Adjusting the thickness of a film with (11-20) faces to set the ionisation energy of Al3GaP2N2 (P3m1)

Calculations with r2SCAN+rVV10 in the unnamed plane-wave code were made to find at which thickness of a film with (11-20) faces the ionisation energy of Al3GaP2N2 (P3m1) would come to 5.307 eV, with a tolerance of 0.040 eV. Only the settings 3.5, 5.2, 7 and 8.7 Å were open to calculation.

Starting at 7 Å, the calculation gave 5.533 eV. The value was too high. Since one run alone did not indicate the direction, a second one followed at 8.7 Å, giving 5.296 eV. The result was therefore close enough to the target of 5.307 eV, and no further runs were made.